The strain along [100] under uniaxial stress required for a chosen density in LaPd2Ge2 (I4/mmm)

The task is to find the strain along [100] under uniaxial stress that puts the density of LaPd2Ge2 (I4/mmm) at 8.216 g/cm³, with a tolerance of 0.005 g/cm³. We calculate with PBE, using CP2K. The available settings are 0, +1, +2 and +3 %. There are no runs at any other setting.

We start at +3 %. That gives 8.107 g/cm³. The value so far is too low. Since stretching a crystal usually lowers its density, the next setting to try is +2 %, on the side that this points to. It gives 8.143 g/cm³. Draw a straight line through the last two points: it hits the target near 0.0 %. We take 0 %, the closest setting, and get 8.213 g/cm³. That is close enough to 8.216 g/cm³, within the tolerance, so the search ends after three runs.